The band gap across crystals of space group P-6m2 and the search for a target value

The task is to find, among 12 crystals of space group P-6m2, a crystal whose band gap is 2.2 eV, within 0.1 eV. Each candidate is calculated in turn with G0W0@PBE as implemented in VASP. The calculations start from structures that had been relaxed with rev-vdW-DF2. As a guide, the known values of the mean atomic mass are listed below for each candidate.

```json
[
  {"candidate": "CrWSe4", "mean atomic mass (u)": 92},
  {"candidate": "In2SeS", "mean atomic mass (u)": 85},
  {"candidate": "MoSeS", "mean atomic mass (u)": 69},
  {"candidate": "GeSiC2", "mean atomic mass (u)": 31},
  {"candidate": "GaP", "mean atomic mass (u)": 50},
  {"candidate": "SiSnC2", "mean atomic mass (u)": 43},
  {"candidate": "In2PCl", "mean atomic mass (u)": 74},
  {"candidate": "Ga2SeS", "mean atomic mass (u)": 63},
  {"candidate": "SnC", "mean atomic mass (u)": 65},
  {"candidate": "BN", "mean atomic mass (u)": 12},
  {"candidate": "AlN", "mean atomic mass (u)": 20},
  {"candidate": "GeSnC2", "mean atomic mass (u)": 54}
]
```

For crystals of space group P-6m2, earlier results indicate that the band gap is mostly smaller when the mean atomic mass is higher. The search makes use of this. The search begins with SnC. Its band gap is 0.7 eV. Since the result is too low, the next candidate should have a lower mean atomic mass. We choose SiSnC2, with 43 u, and obtain 0.8 eV. The result lies below the target. Moving to a lower mean atomic mass, we calculate AlN (mean atomic mass 20 u) and find 2.8 eV. From the last two results, a linear estimate suggests a mean atomic mass of about 27 u. We therefore calculate GeSiC2, whose mean atomic mass of 31 u is the closest left, and obtain 2.0 eV. For the wanted crystal, the guiding rule and the computed results point to a mean atomic mass in the range from 20 u to 31 u. None of the candidates not yet tried lies within that range, and so the search stops after the four runs. The nearest value we obtained was 2.0 eV, for GeSiC2.